We searched for the biaxial strain in the (0001) plane that brought the volume per atom of HgZnTe2 (R3m) to 30.5 Å³, within 0.1 Å³, using Stillinger-Weber calculations in LAMMPS. Calculations were possible only at -1.2, 0, +1.2 and +2.4 %, so the search was restricted to these settings.

Starting at +2.4 %, the calculation returned 31.6 Å³. The result was too high, and it is known that stretching a crystal usually gives it more volume. The search therefore moved to 0 %, which gave 30.9 Å³.

The last two runs, joined by a straight line, pointed to about -1.4 %. The next run was therefore made at -1.2 %, the nearest available setting, and gave 30.5 Å³. This was close enough to the target, and we stopped the search at that point.